**Choosing the share of N replaced by P for a set lattice parameter b in Zr3HfN4 (Cmmm)**

The question is which share of N replaced by P brings the lattice parameter b of Zr3HfN4 (Cmmm) to 9.172 Å within 0.020 Å. It is answered by runs with PET-OMat-S in UPET. The available settings are limited to 0, 6.25, 12.5 and 25 %.

At 6.25 %, the first calculation gives 9.268 Å. The value is above the target. With one point the direction is unknown. A second run at 0 % gives 9.164 Å. This meets the target of 9.172 Å. The search took two runs.